To identify which of 12 crystals of space group Fm-3m has an effective electron mass of 0.318 mₑ, within 0.020 mₑ, candidates are calculated singly with r2SCAN in the unnamed code. Values of band gap for all candidates are available from previous calculations:

```
candidate  band gap (eV)
K2TaAsO6             2.7
BaCaTi2O6            2.2
NaLaSn2O6            2.5
K2SiF6               8.6
Cs3Sb                1.3
Zn6SnO8              1.7
Ba2ZrTiO6            2.8
Ca6BiSbN2            0.7
Cs2InAgF6            2.8
Ba2ZrPbO6            2.8
Sr6HfO8              4.1
Sr6SnO8              2.9
```

Earlier results for crystals of space group Fm-3m show that a larger band gap mostly comes with a larger effective electron mass. This trend guides the choice of candidates. For Sr6HfO8, the first candidate, the effective electron mass comes out as 0.498 mₑ. Since the value exceeds the target, a crystal with a smaller band gap is chosen next. This is Zn6SnO8, at 1.7 eV, which gives 0.231 mₑ. A linear estimate based on the last two results points to a band gap of about 2.5 eV, and NaLaSn2O6, the nearest remaining candidate at 2.5 eV, yields 0.243 mₑ. Too low. Moving to a larger band gap, the next candidate is Sr6SnO8 (2.9 eV), with a result of 0.396 mₑ. The value lies above the target, so K2TaAsO6, whose band gap is smaller at 2.7 eV, is calculated next. It gives 0.355 mₑ. Outcome of the screening: no match. Expected range of band gap, from the results and the search rule: 2.5 eV to 2.7 eV. Untried candidates in that range: none. Closest computed value: 0.355 mₑ, for K2TaAsO6.